Task: find the strain along [110] under uniaxial stress at which SrWO4 (I4_1/a) has a uniaxial stress of -1.48 GPa, within 0.30 GPa. The runs use HSE06 in VASP. Runs are possible only at -3, -1.5, +1.5 and +3 %.

The first run is at +3 %. It gives 2.43 GPa. So far the value is too high. Since more stretching needs more tensile stress, we move to -1.5 %. The result is -1.59 GPa. The result is close enough to -1.48 GPa. The search ends after two runs. To hit -1.48 GPa exactly, interpolation suggests a setting of about -1.38 %.